Tuning the minimum direct gap of PbS (rock salt) by biaxial strain in the (001) plane

Target: a minimum direct gap of 0.715 eV for PbS (rock salt), within 0.010 eV. Parameter: biaxial strain in the (001) plane. Method: r2SCAN in GPAW 26.7.0. Permitted settings for the runs: -1.5, 0, +1.5 and +3 %.

A first calculation at +3 % yields 0.777 eV. Starting from an end setting gave a result that is too high. The search therefore proceeds in the one direction left open, to 0 %, where the result is 0.635 eV.

A linear estimate from the last two points puts the target near +1.7 %. The run at +1.5 %, the closest available setting, gives 0.718 eV. This is within the tolerance, and the search ends.